For Ga2SeS (P-6m2), the minimum direct gap depends on the biaxial strain in the (0001) plane. The aim is a minimum direct gap of 1.253 eV, within 0.040 eV. We calculate it with rev-vdW-DF2 in VASP. Runs are possible at -3.6, -2.4, -1.2 and 0 %, and at no other setting.

The first run, at 0 %, gives 0.958 eV.

The value from the first run is too low. That run used the outermost setting, so nothing lies further in that direction. We therefore turn to -1.2 %, and obtain 1.243 eV. That value falls within the tolerance, and the search stops here.